Here we search among 12 crystals that contain tin for one with a formation energy of -2.30 eV/atom, within 0.09 eV/atom. Each candidate is calculated in turn with PBEsol in VASP 6.6.1.

For each candidate, the volume per atom is available from previous calculations and is listed below.

| candidate | structure | volume per atom (Å³) |
|---|---|---|
| K2Sn2O3 | R-3m | 21.080 |
| SiSn7 | P-43m | 32.736 |
| Hf2SnPb3O9 | P4mm | 13.922 |
| Zn4SiSn3P8 | C2 | 21.375 |
| SnSb | rock salt | 28.229 |
| SrTiSi2Sn2 | Amm2 | 22.240 |
| HfAu2Sn | Heusler | 19.281 |
| Ge2SnTeSe2 | P-3m1 | 24.467 |
| GeSn2Pb3 | Imm2 | 35.777 |
| Ti2SnPbSe6 | P4/mmm | 23.856 |
| Sn2Se3S | C2 | 29.558 |
| ZrSnO4 | P-4m2 | 11.363 |

To choose the next candidate, we rely on a trend seen in earlier results for crystals that contain tin: a larger volume per atom mostly comes with a higher formation energy.

Our first choice is Ge2SnTeSe2. Its formation energy is -0.25 eV/atom. That is too high, so next comes a crystal with a smaller volume per atom: ZrSnO4, whose volume per atom is 11.363 Å³. It gives -2.58 eV/atom. From the last two results, a straight line reaches the target at a volume per atom of about 12.938 Å³. We take Hf2SnPb3O9 (13.922 Å³), the nearest remaining candidate, and get -2.27 eV/atom. The value agrees with the target within the tolerance, and the search is complete after three runs.